Which of 11 crystals of space group P3m1 has a minimum optical phonon frequency of 15 cm⁻¹, within 2 cm⁻¹? Candidates are calculated one after another with PET-OMAD-S in UPET 0.3.1.

For each candidate, the known mean atomic mass is given in the following table.

```json
[
  {"candidate": "LuInN2", "mean atomic mass (u)": 79.5},
  {"candidate": "AlGa5Bi6", "mean atomic mass (u)": 135.8},
  {"candidate": "Hg3Te2Se", "mean atomic mass (u)": 156.0},
  {"candidate": "Al3Ga2BP6", "mean atomic mass (u)": 34.8},
  {"candidate": "ZnSiAsP", "mean atomic mass (u)": 49.8},
  {"candidate": "Mg3Zn3TeS5", "mean atomic mass (u)": 46.4},
  {"candidate": "Li2AlGa2As", "mean atomic mass (u)": 42.5},
  {"candidate": "Ga2In4Sb5N", "mean atomic mass (u)": 101.8},
  {"candidate": "MgCd2TeS2", "mean atomic mass (u)": 73.5},
  {"candidate": "Ge2SnPb3", "mean atomic mass (u)": 147.6},
  {"candidate": "Al2InBSb4", "mean atomic mass (u)": 83.3}
]
```

The choice is guided by a trend seen in earlier results for crystals of space group P3m1: as the mean atomic mass rises, the minimum optical phonon frequency mostly falls.

1. The search starts with Al3Ga2BP6, for which 52 cm⁻¹ is obtained.
2. The result is too high. Ga2In4Sb5N, whose mean atomic mass is higher at 101.8 u, follows and gives 23 cm⁻¹.
3. Too high. A higher mean atomic mass is chosen next, that of AlGa5Bi6 (135.8 u), which yields 19 cm⁻¹.
4. Since the value is too high, Ge2SnPb3 is calculated next for its higher mean atomic mass of 147.6 u. The result is 16 cm⁻¹.

The search among the crystals ends here, since this one fulfils the condition.